We look for the pressure that gives Ti2CS (P6_3/mmc) a mean nearest-neighbour distance of 2.233 Å, within 0.001 Å. Each run is a revTPSS calculation in VASP. The available settings are 0, 2, 4 and 8 GPa. No other values can be used.

Run 1 is at 0 GPa. We get 2.240 Å. So far the result is too high. We use a known fact here: pressure usually brings the atoms closer together. This points to 4 GPa, which gives 2.226 Å. A straight line through the last two runs reaches the target at about 2.0 GPa. The nearest available setting is 2 GPa. It gives 2.233 Å. This lies within the tolerance. The search took three runs.

The following table gives each run from the steps above, in the order they were made.

| pressure (GPa) | mean nearest-neighbour distance (Å) |
|---|---|
| 0 | 2.240 |
| 4 | 2.226 |
| 2 | 2.233 |